The goal here is to find, among 12 crystals of space group Cmcm, one with a density of 7.0 g/cm³, within 0.1 g/cm³. Candidates were calculated one after another with r2SCAN in the unnamed plane-wave code.

The candidates are listed below together with their mean atomic mass, which was already available.

```json
[
  {"candidate": "Ni2W", "mean atomic mass (u)": 100.4},
  {"candidate": "NaMgPO3", "mean atomic mass (u)": 21.0},
  {"candidate": "ZrSn2", "mean atomic mass (u)": 109.5},
  {"candidate": "SrSnO3", "mean atomic mass (u)": 50.9},
  {"candidate": "ZrSi", "mean atomic mass (u)": 59.7},
  {"candidate": "SrRuO3", "mean atomic mass (u)": 47.3},
  {"candidate": "AlNi", "mean atomic mass (u)": 42.8},
  {"candidate": "NbP", "mean atomic mass (u)": 61.9},
  {"candidate": "AgCl", "mean atomic mass (u)": 71.7},
  {"candidate": "NiC", "mean atomic mass (u)": 35.4},
  {"candidate": "ScZnPd", "mean atomic mass (u)": 72.3},
  {"candidate": "YBiSeO2", "mean atomic mass (u)": 81.8}
]
```

The choice is guided by earlier results for crystals of space group Cmcm. In these, crystals with a higher mean atomic mass mostly also have a higher density.

The first candidate is ZrSi, whose density comes out at 5.6 g/cm³. Below the target, so the search turns to a higher mean atomic mass. For ScZnPd, with a mean atomic mass of 72.3 u, the result is 7.0 g/cm³. The search is finished: this is the crystal that was sought, found after two runs.